The task is to find the strain along [001] under uniaxial stress at which SnSb (rock salt) has a Fermi velocity of 13.284 ×10⁵ m/s, give or take 0.006 ×10⁵ m/s. We use WC in Elk and try one setting after another. Before these calculations, the crystal structures had already been relaxed with a different method, r2SCAN. Only -1, -0.5, 0, +0.5 and +1 % are available as settings for the runs, and any answer must be chosen from among them.

The first run is made at -0.5 % and gives a value of 13.299 ×10⁵ m/s. So far the result is too high. With only one point we do not know which way the setting should move, so a second run at +0.5 % follows, giving 13.213 ×10⁵ m/s.

One of the runs at -0.5 % and +0.5 % is above the target and the other below, so we choose 0 % in between. The result is 13.285 ×10⁵ m/s. This is close enough to 13.284 ×10⁵ m/s to count as a match, so no further runs are needed. In total we made three runs.